We want to find which of 13 crystals that contain hafnium has a mean nearest-neighbour distance of 2.03 Å, within 0.02 Å. We calculate the mean nearest-neighbour distance for one candidate at a time with MACE-MPA-0+D3(BJ) in MACE 0.3.16.

Before the search, we collect the known mean atomic mass of every candidate in a table.

```
candidate,mean atomic mass (u)
BaSrHfTiO6 (P4_2/mmc),54.7
Zr5HfSi2O16 (I-4m2),39.4
Hf4SiGe3O16 (P-43m),50.7
MgHf2ZnO6 (R3),54.3
KYHf2O6 (Amm2),58.1
HfSn3O8 (Cmmm),55.2
Hf3N4 (I-43d),84.5
Ba2HfTiO6 (P4/mmm),59.7
HfTi2GeO8 (Pmm2),39.6
HfTi3O8 (C222),37.5
HfPtS4 (P2/m),83.6
CeHfO4 (P4/mmm),63.8
HfS2 (P6_3mc),80.9
```

The choice follows a trend from earlier results. In crystals that contain hafnium, the mean nearest-neighbour distance is mostly larger when the mean atomic mass is higher.

The search opens with HfSn3O8, which gives 2.07 Å. Because the result is too high, we move to a lower mean atomic mass and choose Hf4SiGe3O16 (50.7 u). Its result is 1.75 Å. Drawing a straight line through the last two points, we find the target at a mean atomic mass of roughly 54.6 u. We choose BaSrHfTiO6, whose mean atomic mass of 54.7 u lies closest, and obtain 2.17 Å. From a linear estimate based on the last two results, we expect the target near a mean atomic mass of 53.4 u. The nearest remaining candidate is MgHf2ZnO6, at 54.3 u, which yields 2.04 Å. This matches 2.03 Å within the tolerance, so the search ends here after four runs.